Y3Sc2AlN6 (P3m1): adjusting strain along [11-20] under uniaxial stress to reach a set density

This search aimed to find the strain along [11-20] under uniaxial stress that brings the density of Y3Sc2AlN6 (P3m1) to 5.189 g/cm³, within 0.006 g/cm³. All runs used PBE in VASP. Only the settings -2.4, -1.2, 0, +1.2 and +2.4 % were available for the runs.

At 0 %, the first calculation gave 5.132 g/cm³. Because stretching a crystal usually lowers its density and the last result was too low, the next setting followed directly: −1.2 %. Its run gave 5.161 g/cm³. The last two runs, joined by a straight line, pointed to about −2.4 %. The next run was at −2.4 %, the nearest available setting, and gave 5.190 g/cm³. With that, the target was met and the search was closed.